The question here is which of 11 crystals of space group P1 has a transverse speed of sound of 4.211 km/s, within 0.100 km/s. The transverse speed of sound is calculated with MACE-MPA-0+D3(BJ) in MACE 0.3.16, one candidate at a time. The table below lists the mean nearest-neighbour distance of each candidate, taken from earlier calculations.

```json
[
  {"candidate": "Mg5ZnHg2Te4S4", "mean nearest-neighbour distance (Å)": 2.54},
  {"candidate": "Be2SiGeAs2P2", "mean nearest-neighbour distance (Å)": 2.20},
  {"candidate": "Al5In3O12", "mean nearest-neighbour distance (Å)": 1.92},
  {"candidate": "NaCa2LiSi2H2O8", "mean nearest-neighbour distance (Å)": 1.61},
  {"candidate": "Al3Ga2InAs2P4", "mean nearest-neighbour distance (Å)": 2.39},
  {"candidate": "In2CdSe3S", "mean nearest-neighbour distance (Å)": 2.56},
  {"candidate": "Cd5Hg3Te6SeS", "mean nearest-neighbour distance (Å)": 2.72},
  {"candidate": "ZrTiSi2N4O2", "mean nearest-neighbour distance (Å)": 1.72},
  {"candidate": "Ge2SnS4O2", "mean nearest-neighbour distance (Å)": 2.00},
  {"candidate": "SiGe2PbN4O2", "mean nearest-neighbour distance (Å)": 1.77},
  {"candidate": "In2CdSeS3", "mean nearest-neighbour distance (Å)": 2.51}
]
```

For crystals of space group P1, earlier results suggest that a larger mean nearest-neighbour distance usually comes with a lower transverse speed of sound, and the search follows this.

We start with Al3Ga2InAs2P4. Its transverse speed of sound is 3.221 km/s.

Too low. Moving to a smaller mean nearest-neighbour distance, the search takes Al5In3O12, at 1.92 Å, which returns 4.243 km/s.

That matches the target of 4.211 km/s, so this crystal is the one sought.